Crystal selection by band gap among crystals that contain aluminium

Objective: identify which of 9 crystals that contain aluminium has a band gap of 1.5 eV, within 0.3 eV. The band gap is calculated for one candidate at a time with PBE+D2 in Quantum ESPRESSO 7.5. Prior to these calculations, all structures were relaxed with PBE.

Candidates and their known mean atomic mass:

\begin{tabular}{lrr}
\hline
candidate & structure & mean atomic mass (u) \\
\hline
ScAlO3 & R3c & 23.99 \\
AlGaIn2N4 & Cm & 47.80 \\
Zn3AlInO6 & R3m & 39.45 \\
Na2LiAlF6 & Fm-3m & 19.39 \\
K2LiAlF6 & Fm-3m & 22.61 \\
YAl2Ga4InN8 & Cm & 40.54 \\
AlCo & CsCl type & 42.96 \\
Al2Ga & I4/mmm & 41.23 \\
Al4AsN3 & Amm2 & 28.11 \\
\hline
\end{tabular}

Earlier results for crystals that contain aluminium show that those with a higher mean atomic mass mostly have a smaller band gap. This guides the choice of candidates.

Run 1, AlCo: 0.0 eV. The value is too low. YAl2Ga4InN8, with its lower mean atomic mass of 40.54 u, is calculated next and yields 1.6 eV. The value lies within the tolerance around the target of 1.5 eV, so this crystal is the one sought.